# Search among niobium-doped crystals by maximum gap near the Fermi level

Among 12 niobium-doped crystals, a crystal with a maximum gap near the Fermi level of 4.2 eV within 0.1 eV is sought. The maximum gap near the Fermi level is calculated for one candidate at a time, with r2SCAN in VASP 6.6.1.

The table below lists the distance to the site's neighbours of each candidate, taken from earlier calculations.

\begin{tabular}{lrrr}
\hline
candidate & crystal structure & defect & mean distance to neighbours (Å) \\
\hline
HfTi3O8 & P2 & Nb-doped, cell of 24 atoms & 2.0175 \\
ZrHf2SnO8 & Pmmm & Nb-doped, cell of 24 atoms & 2.0707 \\
Na2WO4 & spinel & Nb-doped, cell of 28 atoms & 1.8554 \\
MgCdSn2O6 & R3 & Nb-doped, cell of 40 atoms & 2.0250 \\
ScTaSiGeO8 & I-4m2 & Nb-doped, cell of 48 atoms & 2.1288 \\
TiSiC2 & P3m1 & Nb-doped, cell of 36 atoms & 2.0303 \\
LaYTa2O8 & C2 & Nb-doped, cell of 24 atoms & 1.8937 \\
HfO2 & P4\_2/nmc & Nb-doped, cell of 24 atoms & 2.0071 \\
MgWO4 & P2/c & Nb-doped, cell of 24 atoms & 2.0269 \\
Hf2GeSnO6 & – & Nb-doped, sheet, cell of 30 atoms & 2.0562 \\
Zr3TiO8 & I-42m & Nb-doped, cell of 48 atoms & 2.1719 \\
ZrHf3O8 & Amm2 & Nb-doped, cell of 24 atoms & 2.0055 \\
\hline
\end{tabular}

Among niobium-doped crystals, a larger distance to the site's neighbours has mostly gone with a smaller maximum gap near the Fermi level in earlier results. The choice of candidate is guided by this. Calculation of the first candidate, Nb-doped Zr3TiO8, yields 2.7 eV. A smaller distance to the site's neighbours is sought because the last value is too low. The candidate Nb-doped Hf2GeSnO6 (2.0562 Å) is taken and gives 2.3 eV. The value obtained for Nb-doped Hf2GeSnO6 moved in the wrong direction, so the distance to the site's neighbours alone does not decide the outcome. Further candidates are calculated. As the last value lies below the target, Nb-doped LaYTa2O8, with a smaller distance to the site's neighbours of 1.8937 Å, follows. It yields 4.2 eV. This is the crystal that was looked for. The search is concluded after three runs.